## Finding a suitable formation energy among crystals that contain lead

One by one, 10 crystals that contain lead are calculated with SevenNet-l3i5 in SevenNet 0.13.0, with the goal of finding a formation energy of −1.758 eV/atom within 0.050 eV/atom. Each candidate's mean nearest-neighbour distance is known from earlier calculations. These values are shown below.

```
candidate           mean nearest-neighbour distance (Å)
Nb2Pb4O9 (P-3m1)                                   2.15
CaAlPbBiO6 (F-43m)                                 2.11
HgSnPb4S6 (P-3m1)                                  2.93
BaAl4PbTe8 (P422)                                  2.79
SrCaPb2O6 (I-42m)                                  2.26
SnPbTeSe (P4/mmm)                                  3.14
Ba2HfPbO6 (P4/mmm)                                 2.29
Ag3Pb (Fm-3m)                                      3.00
SiGeSnPbO8 (P2)                                    1.90
Pb4TeSe2S (P2_1/m)                                 3.07
```

Within crystals that contain lead, earlier results link a larger mean nearest-neighbour distance to a higher formation energy in most cases, which offers a guide for the search.

For BaAl4PbTe8, the first candidate, the calculated formation energy is −0.684 eV/atom.

As the value is too high, the next candidate should have a smaller mean nearest-neighbour distance. For Nb2Pb4O9, with 2.15 Å, the calculation gives −1.750 eV/atom.

Since this result falls within the tolerance, this is the crystal that was sought, found after two runs.